Calculations with GPAW at the revPBE level are used to find the strain along [0001] under uniaxial stress at which Ga5InAsP5 (P3m1) has a minimum direct gap of 0.649 eV ± 0.010 eV. The permitted settings are -1, 0, +1 and +2 %. No other values can be requested.

The search starts at +1 %, which gives 0.572 eV. The value is below the target, and the direction of change is not yet known. A second run at +2 % gives 0.482 eV.

A straight line through the last two runs reaches the target at about +0.1 %. The nearest available setting is 0 %, which gives 0.654 eV. That lies within the tolerance, so no further runs are made.